For GeSn4C3 (P-43m), the aim is a formation energy of 0.01 eV/atom, within 0.05 eV/atom, and the share of Sn replaced by Zr needed for it is sought through calculations with PBE in VASP. Runs could be performed at 0, 25, 50, 75 and 100 % and at no other settings.

To begin with, a run at 25 % gives 0.56 eV/atom. A second run at 75 % is needed, because the value is too high and one run does not reveal which way to move. It gives 0.11 eV/atom. Continuing in the same direction to 100 % gives -0.12 eV/atom, since the last step did not go far enough. For the neighbouring settings 75 % and 100 %, the results fall on either side of 0.01 eV/atom and both lie outside the tolerance. 75 % is the closer, with 0.11 eV/atom. A straight line between the two results meets the target at about 86 %.